Our task concerns Co2Sn3 (P-4c2). We look for the biaxial strain in the (001) plane at which its mean nearest-neighbour distance is 2.5576 Å, within 0.0010 Å. The calculations use MACE-MPA-0 and run in MACE. Only the following settings can be chosen for a run: -2, -1, 0, +1 and +2 %.

Our starting point is 0 %. There the calculation gives 2.5504 Å. The current value is too low. Here the physics helps, since stretching a crystal usually moves its atoms apart. The next setting is therefore +2 %. It gives 2.5655 Å. A straight line through the two latest points crosses the target at roughly +1.0 %. So we go to +1 %, the nearest setting. This gives 2.5575 Å. This is within the tolerance. So the search stops here.